**GeO2 (rutile): solving for the pressure that yields a given lattice parameter a**

We want to find the pressure at which GeO2 (rutile) has a lattice parameter a of 4.3579 Å, give or take 0.0030 Å. The runs use LDA in Quantum ESPRESSO. The settings available for a run are 0, 2, 4 and 8 GPa, and nothing in between.

At 0 GPa, the first calculation comes out at 4.3851 Å. So far the value is too high, and pressure usually shortens the lattice parameters. That points to 4 GPa as the next setting, and it gives 4.3568 Å. This is within the tolerance of the target, so the search stops here.